### A survey of crystals of three elements for a chosen volume per atom

Which of 16 crystals of three elements has a volume per atom of 8.42 Å³, within 0.40 Å³? The volume per atom is determined for one candidate at a time with SevenNet using SevenNet-0. The following table records the mean atomic mass, already known for every candidate.

| candidate | structure | mean atomic mass (u) |
|---|---|---|
| YTiO3 | P6_3/mmc | 37.0 |
| Zr3HfS8 | P-4m2 | 59.1 |
| Ni3Si5As | P3m1 | 43.5 |
| HfPb4O6 | R-3c | 100.3 |
| TiNiSb | half-Heusler | 76.1 |
| In5Sb2As3 | Imm2 | 104.2 |
| In2FeO4 | spinel | 49.9 |
| HfTi2Si2 | I4/mmm | 66.1 |
| TaPO4 | Cmmm | 46.0 |
| ScRhGe | P-62m | 73.5 |
| TaAgPt3 | Cm | 174.8 |
| MnFe2Ni5 | Pmmm | 57.5 |
| Ba2PbO4 | I4/mmm | 78.0 |
| AlC2N | P222_1 | 16.3 |
| Ti4HF7 | P-43m | 27.1 |
| HfCrW | Imma | 138.1 |

Earlier results for crystals of three elements point to a common trend: where the mean atomic mass is higher, the volume per atom is mostly larger as well. This relation guided the choice of candidates.

The first candidate is In2FeO4, whose volume per atom comes out as 13.45 Å³.

As the result exceeds the target, the search turns to a crystal with a lower mean atomic mass, namely AlC2N (16.3 u), and obtains 8.18 Å³.

This value matches the target of 8.42 Å³ within the tolerance, so this crystal is the one sought.